Which of 12 films with (0001) faces has a work function of 4.246 eV, within 0.040 eV? We compute the work function one candidate at a time with PBEsol in VASP.

Below are the mean nearest-neighbour distances of the candidates, as found in earlier calculations.

| candidate | crystal structure | film | mean nearest-neighbour distance (Å) |
|---|---|---|---|
| NiSi2(0001) | CdI2 type | 5.3 Å | 2.4236 |
| TaSiGe(0001) | P3_212 | 8.9 Å | 2.5907 |
| CdAg3(0001) | P6_3/mmc | 9.5 Å | 2.8813 |
| CuAu2(0001) | P-3m1 | 13.2 Å | 2.6453 |
| AgAu2(0001) | CdI2 type | 21.1 Å | 2.8627 |
| GaCu6Sn(0001) | – | 8 Å, Ga at the surface | 2.5745 |
| LiFe6Ge4(0001) | R-3m | 19.1 Å | 2.4261 |
| Sc2S2O(0001) | – | 7 Å, S at the surface | 2.3196 |
| TaNb2Ru9(0001) | P-3m1 | 6.7 Å | 2.6505 |
| MgCd3(0001) | P6_3/mmc | 5.0 Å | 3.0670 |
| GaCo3(0001) | P6_3/mmc | 6.1 Å | 2.4523 |
| Pb(0001) | hcp | 8.8 Å | 3.4420 |

Earlier results show that, for films with (0001) faces, the work function is mostly smaller when the mean nearest-neighbour distance is larger. This guides which candidate comes next.

For NiSi2(0001), the first candidate, the result is 5.202 eV.

Since the value is too high, we pick MgCd3(0001) with its larger mean nearest-neighbour distance (3.0670 Å) and obtain 4.163 eV.

The last two results, joined by a straight line, suggest a mean nearest-neighbour distance of roughly 3.0156 Å. The remaining candidate nearest to it, CdAg3(0001) at 2.8813 Å, yields 4.609 eV.

After three runs, the search stops without a find. Going by the results and the search rule, the mean nearest-neighbour distance should be between 2.8813 Å and 3.0670 Å, and none of the remaining candidates has a value in that range. The closest was MgCd3(0001), with 4.163 eV.